## Matching a target density within crystals of space group R-3m that contain tungsten

Using MACE-MPA-0 in MACE 0.3.16, candidates among 9 crystals of space group R-3m that contain tungsten are calculated one by one until one has a density within 0.2 g/cm³ of 12.3 g/cm³. The table gives the known mean atomic mass of the candidates:

| candidate | mean atomic mass (u) |
|---|---|
| Co3AgW2 | 108.72 |
| Ti4WC5 | 43.54 |
| Hf4WC5 | 95.79 |
| Nb2V2WC5 | 53.16 |
| Ti2V2WC5 | 44.15 |
| V2WMo2C5 | 53.77 |
| TaW2B6 | 68.17 |
| Zr4WC5 | 60.88 |
| Ta2Co9W | 89.68 |

For crystals of space group R-3m that contain tungsten, earlier results suggest that a higher mean atomic mass mostly comes with a higher density. The candidates are picked with this in mind.

The first candidate is Zr4WC5, with a density of 8.0 g/cm³. Below the target: a higher mean atomic mass is needed, and Hf4WC5, at 95.79 u, gives 13.2 g/cm³. By a linear estimate from the last two results, the target lies at a mean atomic mass near 89.75 u. Closest among the rest is Ta2Co9W, at 89.68 u, which gives 12.4 g/cm³. Here the crystal meets the target of 12.3 g/cm³, and no further candidates need checking.